We have 12 crystals that contain phosphorus and want one whose maximum zone-centre phonon frequency without LO shift is 412.0 cm⁻¹, give or take 30.0 cm⁻¹. The maximum zone-centre phonon frequency without LO shift is calculated with SevenNet 0.13.0 at the SevenNet-l3i5 level, one crystal at a time.

Here is the volume per atom of each candidate, as found in earlier calculations.

```
candidate          volume per atom (Å³)
In4Sb3P (P-4m2)                   33.95
In4As3P (Cm)                      28.81
ScPO4 (I-4)                       22.07
CaCdGeP2 (P6_3mc)                 23.86
Ga3SbAsP (P3m1)                   24.46
Lu2TaPO8 (Cm)                     11.46
Al2PN (P3m1)                      14.69
YSc3AlInP6 (Pmm2)                 19.52
AlIn2P2N (Imm2)                   19.99
Ta6P5C (P2/m)                     15.47
Al5In2P7 (I-4m2)                  22.35
Sr2NiCuP2 (P-6m2)                 20.52
```

Among crystals that contain phosphorus, a larger volume per atom has mostly gone with a lower maximum zone-centre phonon frequency without LO shift in earlier results, and this helps us decide what to try next.

1. We start with ScPO4, whose maximum zone-centre phonon frequency without LO shift comes out as 1050.0 cm⁻¹.
2. Since the value is too high, we look for a larger volume per atom. In4Sb3P has 33.95 Å³, and its result is 294.7 cm⁻¹.
3. The result is below the target, so the next candidate should have a smaller volume per atom. We choose In4As3P, with 28.81 Å³, and get 296.5 cm⁻¹.
4. We are below the target, so we go to Ga3SbAsP, whose volume per atom is smaller at 24.46 Å³. This gives 317.6 cm⁻¹.
5. Since the value is too low, we look for a smaller volume per atom. Al5In2P7 has 22.35 Å³, and its result is 417.4 cm⁻¹.

This is close enough, so this crystal is our answer after five runs.